Which of 11 sheets that contain tin has an effective hole mass of 0.183 mₑ, within a tolerance of 0.030 mₑ? To answer this, the effective hole mass is computed for each candidate in turn with PBE in VASP 6.6.1.

The table below lists the minimum direct gap of every candidate, taken from earlier calculations.

```
candidate    minimum direct gap (eV)
YSnSbTe4                       0.615
LaSnSbTe4                      0.699
PtSnSe3S                       1.061
ScSnSbTe4                      0.616
Ge5Sn3Se5S3                    1.176
Hf2SnSeS5                      1.268
SnI2                           2.429
GeSn2SeS5                      1.338
SnSe2                          1.098
PtSnS4                         1.754
SnPb5O6                        2.193
```

Among sheets that contain tin, previous calculations indicate that a larger minimum direct gap generally accompanies a larger effective hole mass. The search is directed accordingly.

The initial candidate, PtSnSe3S, gives a value of 0.433 mₑ.

Since the value exceeds the target, the search turns to a crystal with a smaller minimum direct gap, namely LaSnSbTe4 (0.699 eV). The result is 0.292 mₑ.

Because this value is above the target, the next calculation concerns ScSnSbTe4, whose minimum direct gap is smaller, at 0.616 eV. It returns 0.200 mₑ.

This crystal thus satisfies the condition of the search, which ends here.